We looked for an effective electron mass of 0.194 mₑ, within 0.020 mₑ, among 11 crystals that contain sulfur. One candidate at a time was calculated with PBE+D3(BJ) in GPAW.

Earlier calculations provide the minimum direct gap for every candidate. These values are given in the following table.

```
candidate   structure  minimum direct gap (eV)
PtSn2S6         P-3m1                    1.471
Bi2Te2S           R3m                    0.581
Hf2SnS6         P-3m1                    1.632
WS2          P6_3/mmc                    1.833
HfSn4S10        P-3m1                    1.553
Hf3SnSe5S3       P3m1                    0.967
WMoTeS3        Pmn2_1                    1.234
TaReS4             Pm                    1.374
Ga4SeS3            Cm                    1.228
Sn5SeS9            Cm                    1.143
GaInS2             Pm                    1.020
```

Earlier results for crystals that contain sulfur show that those with a larger minimum direct gap mostly have a larger effective electron mass. This trend guides the choice of candidates.

TaReS4 was calculated first and gave an effective electron mass of 0.647 mₑ. The last result exceeded the target. We therefore moved to a smaller minimum direct gap and calculated Bi2Te2S (0.581 eV), obtaining 0.138 mₑ. The value was too low. The next candidate, GaInS2, has a larger minimum direct gap of 1.020 eV, and it gave 0.182 mₑ. It is therefore the crystal that was looked for. The search required three runs.